This section follows a search for the biaxial strain in the (11-20) plane at which the volume per atom of In5SbP4 (R3m) equals 27.523 Å³ within 0.070 Å³, using GFN1-xTB in tblite. It is worth keeping in mind that the runs are limited to a fixed set of settings, namely -2, -1, 0, +1 and +2 %.

The search begins at 0 %, where the value is 27.888 Å³. As stretching a crystal usually gives it more volume, and the present value is too high, the search moves towards −1 %. With this setting we obtain 27.489 Å³. This is within the tolerance of the target, so the search ends here. Interpolating between the calculated points gives about −0.91 % as the setting for exactly 27.523 Å³.